Finding the strain along [001] under uniaxial stress that gives TaAl (P4/mmm) a chosen density

The task is to find the strain along [001] under uniaxial stress at which TaAl (P4/mmm) has a density of 10.212 g/cm³, to within 0.007 g/cm³. The calculations use PBE in CP2K. Only the following settings are available for runs: -1, 0, +1 and +2 %.

Starting at 0 %, we find 10.312 g/cm³. The value so far is too high. Since stretching a crystal usually lowers its density, the next setting should be +1 %. The run at +1 % gives 10.263 g/cm³. The linear estimate from the last two runs is about +2.0 %. The nearest setting we can use is +2 %, and it yields 10.211 g/cm³. This result is close enough to the target of 10.212 g/cm³, and we stop here after three runs.